Exercise: which of 14 films with (100) faces has a density of states near the Fermi level of 0.417 states/eV per atom, within 0.030 states/eV per atom? The density of states near the Fermi level is calculated one candidate at a time with PBEsol in Quantum ESPRESSO.

From earlier calculations, the candidates have the following mean nearest-neighbour distance:

<table>
<tr><th>candidate</th><th>crystal structure</th><th>film</th><th>mean nearest-neighbour distance (Å)</th></tr>
<tr><td>TiCrO4(100)</td><td>Cmmm</td><td>6.4 Å</td><td>1.81</td></tr>
<tr><td>HfTiN(100)</td><td>Cmmm</td><td>10.4 Å</td><td>2.11</td></tr>
<tr><td>MgMnGe(100)</td><td>P4/nmm</td><td>5.7 Å</td><td>2.53</td></tr>
<tr><td>Zr3Cu2Rh(100)</td><td>Cmmm</td><td>6.8 Å</td><td>2.70</td></tr>
<tr><td>TaNbN(100)</td><td>P4/nmm</td><td>4.7 Å</td><td>2.06</td></tr>
<tr><td>WP(100)</td><td>Pnma</td><td>8.5 Å</td><td>2.43</td></tr>
<tr><td>Ti2AlCo4Ag(100)</td><td>Cmmm</td><td>9.1 Å</td><td>2.44</td></tr>
<tr><td>Co3Pd(100)</td><td>Imm2</td><td>6.4 Å</td><td>2.39</td></tr>
<tr><td>NbAl3(100)</td><td>I4/mmm</td><td>3.8 Å</td><td>2.64</td></tr>
<tr><td>TiGaSb(100)</td><td>Fdd2</td><td>7.9 Å</td><td>2.67</td></tr>
<tr><td>NiPtMo(100)</td><td>Imm2</td><td>6.7 Å</td><td>2.53</td></tr>
<tr><td>NiGe(100)</td><td>Pnma</td><td>8.0 Å</td><td>2.35</td></tr>
<tr><td>VPd3(100)</td><td>I4/mmm</td><td>7.6 Å</td><td>2.58</td></tr>
<tr><td>Ta2AsP(100)</td><td>Imm2</td><td>6.7 Å</td><td>2.48</td></tr>
</table>

Earlier results for films with (100) faces show that those with a larger mean nearest-neighbour distance mostly have a higher density of states near the Fermi level. This guides the choice of the next candidate.

The first run concerns HfTiN(100) and gives 0.662 states/eV per atom. The value exceeds the target, so the choice moves to a smaller mean nearest-neighbour distance. TiCrO4(100) (1.81 Å) gives 0.414 states/eV per atom. This crystal is the one sought, and the search ends.